To find which of 13 crystals that contain oxygen has a refractive index of 2.41 within 0.03, candidates are calculated singly with PBE in VASP.

Earlier calculations give the minimum direct gap for every candidate, as listed below.

```
candidate	structure	minimum direct gap (eV)
BaCu2O2	I4_1/amd	1.42
YScO3	P3m1	3.91
MgCdPb2O4	Pm	2.11
HfAl2PbO6	P4/mmm	2.99
K2TaNbO6	Fm-3m	1.78
MgTiO3	R-3	3.58
Ba2TiO4	I4/mmm	1.96
K3NbO8	I-42m	2.94
KAu3O2	P-3m1	1.84
LuYAl2O6	R32	5.27
Li7AgO4	P-43m	2.53
BeO	wurtzite	7.43
AlBO3	R-3c	5.93
```

Earlier results for crystals that contain oxygen show that those with a larger minimum direct gap mostly have a lower refractive index. This trend guided the choice of candidates. A first calculation for MgTiO3 yields 2.17. With the value too low, the next candidate is Ba2TiO4, with a smaller minimum direct gap (1.96 eV). It yields 2.28. Since the value is below the target, BaCu2O2 is chosen for its smaller minimum direct gap of 1.42 eV. Its result is 2.42. This is the crystal sought. The search took three runs.